This workflow looks for the biaxial strain in the (0001) plane that brings the mean nearest-neighbour distance of NiO2 (R-3m) to 1.890 Å, with a tolerance of 0.001 Å. The calculations use PBE+D3(BJ) in VASP 6.6.1. Calculations are possible at -1.2, 0, +1.2 and +2.4 %. Settings in between these values are not covered.

At 0 %, the first calculation gives 1.880 Å. The next setting follows from the fact that stretching a crystal usually moves its atoms apart. Since the value so far is too low, the run is made at +1.2 %, and the result is 1.890 Å. This result is within the tolerance, so the search ends here.